Objective: a density of 5.140 g/cm³ ± 0.010 g/cm³ for SiGeSnN4 (Pm), reached by adjusting the biaxial strain in the (001) plane. Method: PET-OMAD-S, run in UPET 0.3.1. Calculations are restricted to the settings -2, -1, 0, +1 and +2 %.

Run 1 at 0 %: 5.023 g/cm³. Status: the value is too low. It is known that stretching a crystal usually lowers its density. Setting -1 % lies on the side this indicates, and its result is 5.083 g/cm³. The last two runs, joined by a straight line, point to roughly -1.9 %. Run at -2 %: 5.143 g/cm³. That meets the target of 5.140 g/cm³ within the set tolerance, so no further runs are needed.